### Ti2AlW2C3 (P3m1): strain along [0001] under uniaxial stress required for a target volume per atom

For Ti2AlW2C3 (P3m1), the strain along [0001] under uniaxial stress giving a volume per atom of 12.16 Å³ within 0.01 Å³ is located with PBE calculations in VASP. The accessible settings are limited to -2, -1, 0, +1 and +2 %.

The first run, at 0 %, gives 12.02 Å³. Because stretching a crystal usually gives it more volume, a value that is too low calls for +1 %. This gives 12.09 Å³.

A straight line through the last two runs reaches the target at about +2.0 %. The nearest available setting, +2 %, gives 12.16 Å³. The result matches the target of 12.16 Å³ within tolerance, and no further runs are needed.

The runs described above are summarized in the following table, in order of execution.

| strain (%) | volume per atom (Å³) |
|---|---|
| 0 | 12.02 |
| 1 | 12.09 |
| 2 | 12.16 |